At what pressure does the band gap of HfO2 (P2_1/c) come to 3.946 eV (within 0.030 eV)? To find out, we ran PBEsol calculations in VASP 6.6.1. Only a fixed set of settings is available for runs, namely 0, 3, 6 and 12 GPa.

The first result, at 12 GPa, is 4.514 eV. The first run already used the setting at one end of the range, and the result came out too high. That leaves only the settings on one side, so the next run uses 3 GPa, which gives 4.026 eV. We are closer but not yet there, so the next run goes further, to 0 GPa. It gives 3.958 eV. This is close enough to the target of 3.946 eV, which ends the search after three runs.